Among 12 crystals that contain potassium, the target is a band gap of 5.0 eV to within 0.3 eV. Calculations use GLLB-SC in GPAW 26.7.0 and treat one candidate at a time. Lattice parameters and atomic positions were fixed at the values from a PBEsol relaxation. The following table gives the known mean atomic mass of every candidate.

| candidate | mean atomic mass (u) |
|---|---|
| K2TaNbO6 (Pm) | 44.80 |
| KAlSiO4 (P31c) | 22.59 |
| KCuO2 (Cmcm) | 33.66 |
| KInTe2 (I4/mcm) | 102.28 |
| KNbO3 (R3m) | 36.00 |
| K2SiF6 (Fm-3m) | 24.47 |
| RbKS3 (Cmc2_1) | 44.15 |
| K3Bi (P6_3/mmc) | 81.57 |
| KS (P-62m) | 35.58 |
| K4ZnP2 (R-3m) | 40.53 |
| K2Se3 (Cmc2_1) | 63.02 |
| K2GaAgF6 (Fm-3m) | 36.98 |

Among crystals that contain potassium, a higher mean atomic mass has mostly gone with a smaller band gap in earlier results, and the search uses this as a guide.

1. The search begins with K2TaNbO6, which gives 4.1 eV.
2. That is too low, so a crystal with a lower mean atomic mass comes next: K2GaAgF6, with a mean atomic mass of 36.98 u. It gives 5.1 eV.

This crystal meets the target of 5.0 eV, and the search stops here.